# Screening of crystals that contain tantalum for a target Debye temperature

This section searches 11 crystals that contain tantalum for a Debye temperature of 593.8 K within 5.0 K, calculating one candidate at a time with PBE in VASP.

The volume per atom of each candidate is known from earlier calculations and is listed in the following table.

| candidate | structure | volume per atom (Å³) |
|---|---|---|
| TaAl12 | Im-3 | 17.32 |
| Sc2TaNbN4O2 | Amm2 | 16.55 |
| Y2TaNbO8 | C2 | 12.55 |
| Ba2TaGaO6 | P4/mmm | 13.66 |
| TaNbC | P3m1 | 14.07 |
| TaAl3 | I4/mmm | 15.94 |
| Ba2ScTaO6 | P4/mmm | 14.43 |
| Ta2SeC | P-6m2 | 14.46 |
| Sr2ScTaO6 | C2/m | 13.45 |
| Li2TaSbO6 | P4/m | 11.54 |
| TaIr3 | Cu3Au type | 15.11 |

Among crystals that contain tantalum, a larger volume per atom has mostly gone with a lower Debye temperature in earlier results, and the choice is made accordingly.

Sc2TaNbN4O2 is calculated first and gives 372.7 K. Since the value is too low, the search moves to a smaller volume per atom and takes Li2TaSbO6 (11.54 Å³), which yields 595.3 K. This is the crystal that was looked for, and the search stops here.